The aim was a volume per atom of 9.969 Å³ for Ti8CN7 (Cmmm), with a tolerance of 0.020 Å³, reached by varying the biaxial strain in the (001) plane. All runs were done in UPET 0.3.1 at the PET-OMat-S level. Runs were available for 0, +1, +2 and +3 %, and only for these.

The run at 0 % came first and yielded 9.694 Å³. The result up to this point was too low, and stretching a crystal usually gives it more volume. The search accordingly moved to +2 %, where the value was 9.980 Å³. With this the target of 9.969 Å³ was met within the tolerance, and the search stopped. Interpolation between the runs put exactly 9.969 Å³ at about +1.92 %.